# Determination of the strain along [1-100] under uniaxial stress at which W3MoSe6S2 (P3m1) attains a target volume per atom

The aim was to find the strain along [1-100] under uniaxial stress at which the volume per atom of W3MoSe6S2 (P3m1) reached 20.268 Å³ within 0.020 Å³. This was determined from rev-vdW-DF2 calculations in CP2K 2026.2. The grid of settings comprised -3, -2, -1 and 0 % only.

The first run, at -3 %, gave 19.882 Å³.

The value obtained so far was too low. Since stretching a crystal usually gives it more volume, the next run used -1 %, which gave 20.133 Å³.

A linear estimate from the last two runs placed the target near +0.1 %, so the next run was made at 0 %, the closest available setting. It gave 20.256 Å³.

The value was within the tolerance, and the search was complete after three runs.